## Searching crystals that contain gold for a target elastic constant C12

This search asks which of 11 crystals that contain gold has an elastic constant C12 of 87.65 GPa, within 2.00 GPa. We calculate the elastic constant C12 with PBEsol in GPAW, one candidate at a time. Earlier calculations supply these values of the formation energy for the candidates:

```
candidate              formation energy (eV/atom)
LuAuSn (half-Heusler)                       -0.85
AuSn (NiAs type)                            -0.22
Ag3Au (P4/mmm)                              -0.03
AlGaAu (P4mm)                               -0.20
NiAu3 (Cu3Au type)                           0.10
LiGa2Au (Heusler)                           -0.35
Na2AuSn (F-43m)                             -0.28
AuSn (P4/mmm)                               -0.07
GaAuTe2 (I-42d)                             -0.20
CuAuI2 (R3m)                                -0.14
MnZn2Au (P4/mmm)                            -0.05
```

Among crystals that contain gold, a higher formation energy mostly goes with a higher elastic constant C12, according to earlier results. The search uses this to pick candidates.

1. The search begins with AlGaAu, which gives 82.02 GPa.
2. The result falls short of the target. We pick CuAuI2, with a higher formation energy of -0.14 eV/atom, and obtain 35.49 GPa.
3. With CuAuI2, the value moves away from the target, which shows that the formation energy is not the only factor at work. To raise the value, the next candidate is NiAu3, with a higher formation energy of 0.10 eV/atom. It gives 171.30 GPa.
4. A linear estimate through the last two results gives a formation energy of about -0.05 eV/atom for the target. MnZn2Au, at -0.05 eV/atom, comes closest among those left and yields 78.09 GPa.
5. A linear estimate from the last two results places the target near a formation energy of -0.03 eV/atom. The closest remaining candidate is Ag3Au, at -0.03 eV/atom, which yields 87.96 GPa.

That matches the target of 87.65 GPa within the tolerance, and the search ends after five runs.